The task is to find the strain along [110] under uniaxial stress that brings the mean nearest-neighbour distance of AlCuTe2 (I-42d) to 2.613 Å, within 0.001 Å, using SevenNet-l3i5 in SevenNet. Before guessing, remember that the setting can only be -2.4, -1.2, 0, +1.2 and +2.4 %, because those are the runs we are able to do.

The first run, at +1.2 %, gives 2.615 Å. So far the result is too high. We know that stretching a crystal usually moves its atoms apart. That points us to 0 %, which comes out at 2.613 Å. Here the result is inside the tolerance, and the search is done after two runs.